Runs with PBE in VASP are used to locate the biaxial strain in the (0001) plane at which the maximum zone-centre phonon frequency without LO shift of SiC (P6_3mc) equals 885.9 cm⁻¹, within 3.0 cm⁻¹. Only the following settings are open for runs: -3, -1.5, 0, +1.5 and +3 %.

At −3 % the first run gives 927.3 cm⁻¹.

The starting setting was the end of the available range, and its value was too high. The search can move in one direction only. Next: −1.5 %, giving 909.8 cm⁻¹.

A linear estimate gives about +0.5 %. Run at 0 %, nearest possible: 894.2 cm⁻¹.

A straight line through the last two runs reaches the target at about +0.8 %. Nearest available setting +1.5 %: 880.8 cm⁻¹.

The target 885.9 cm⁻¹ falls between the results of the neighbouring settings 0 % and +1.5 %. Neither is within tolerance. Best available: +1.5 %, 880.8 cm⁻¹. By linear interpolation the target would be reached near +0.9 %.